# The density of SiGeO4 (C2) as a function of the biaxial strain in the (001) plane

We want to find the biaxial strain in the (001) plane at which the density of SiGeO4 (C2) reaches 2.793 g/cm³, within 0.006 g/cm³. To answer this, we run PBEsol calculations in VASP 6.6.1. Keep in mind that runs are possible at 0, +0.8, +1.6 and +2.4 % and at no other settings.

The first run, at 0 %, gives 2.915 g/cm³.

The result is too high. Physics helps with the next choice here: stretching a crystal usually lowers its density. Following this, we move to +1.6 %, which gives 2.830 g/cm³.

A straight line through the last two runs reaches the target at about +2.30 %. The nearest setting available is +2.4 %, which gives 2.793 g/cm³.

This is within the tolerance, so the search ends here.

To close, the runs are set out below in the sequence in which they were done.

| strain (%) | density (g/cm³) |
|---|---|
| 0 | 2.915 |
| 1.6 | 2.830 |
| 2.4 | 2.793 |